HfSnO4 (P-4m2): vary pressure until the mean nearest-neighbour distance is 2.0337 Å (tolerance 0.0006 Å). Calculated with MS2 using GPAW. Runs are available only at 0, 3, 6, 9 and 12 GPa.

Run 1, at 0 GPa: 2.0403 Å. 6 GPa was chosen next because pressure usually brings the atoms closer together and the value so far is too high. It gives 2.0339 Å. This is within the tolerance around the target of 2.0337 Å, so the search ends here after two runs.